# Tuning the uniaxial stress of SiC (zinc blende) by strain along [111] under uniaxial stress

The question addressed here is at which strain along [111] under uniaxial stress the uniaxial stress of SiC (zinc blende) equals -15.61 GPa to within 2.00 GPa. Calculations with PW91 in GPAW are used to answer it. The available runs are restricted to the settings -3, -1.5, +1.5 and +3 %.

A first calculation at +3 % gives 14.76 GPa. The last value was too high. Because more stretching needs more tensile stress, the search continued at -1.5 %, where the value is -8.08 GPa. The last two results, joined by a straight line, reach the target at roughly -3.0 %. At -3 %, the nearest available setting, the result is -16.57 GPa. This meets the target within the tolerance, and the search is concluded.

A record of all runs, in the sequence performed, is given in the table below.

```
strain (%)  uniaxial stress (GPa)
3                           14.76
-1.5                        -8.08
-3                         -16.57
```